Question: at which pressure does the mean nearest-neighbour distance of Ti2SiPbO8 (P3m1) reach 1.717 Å, within 0.001 Å? Calculations with LDA in CP2K 2026.2 answer it. The calculations can be done at 0, 1, 2, 3 and 4 GPa and at no other setting.

A first calculation at 0 GPa yields 1.724 Å. Because pressure usually brings the atoms closer together and the current value is too high, the next setting to try is 2 GPa. This yields 1.714 Å. Draw a straight line through the last two results. It meets the target at roughly 1.4 GPa. Next run: 1 GPa, giving 1.719 Å. No setting meets the tolerance. 1 GPa and 2 GPa are neighbouring settings. The target 1.717 Å lies between their results, but neither result is close enough. The closer one is 1 GPa, with 1.719 Å. A straight line between the two results reaches the target at about 1.4 GPa.